**Finding the thickness of a film with (110) faces that gives In2AsP (I-42d) a target mean nearest-neighbour distance**

I want the thickness of a film with (110) faces at which the mean nearest-neighbour distance of In2AsP (I-42d) reaches 2.5909 Å, within 0.0020 Å. I calculate it with PBE in the unnamed code. Runs are possible at 4.3, 8.6, 12.9 and 17.2 Å only.

The first run, at 4.3 Å, gives 2.5497 Å. Since the first run sat at an extreme setting and gave too low a value, only one direction is left to search. The next run used 12.9 Å. It gave 2.5898 Å. That meets the target of 2.5909 Å, and I end the search.